To find the share of Hf replaced by Ge at which Hf3N2O3 (Cmcm) has a formation energy of −1.73 eV/atom (within 0.09 eV/atom), I ran PBEsol calculations in GPAW 26.7.0. The set of possible settings is fixed: 0, 33.3, 50, 83.3 and 100 %.

At 0 %, the first calculation gives −2.75 eV/atom.
The first result, taken at the outermost setting, was under the target. The search can only move one way from there, so 33.3 % followed, giving −2.06 eV/atom.
Linearly, the last two runs point to about 49 %. The nearest setting is 50 %, and the calculation there gives −1.73 eV/atom.
That result is within the tolerance of the target, which ends the search.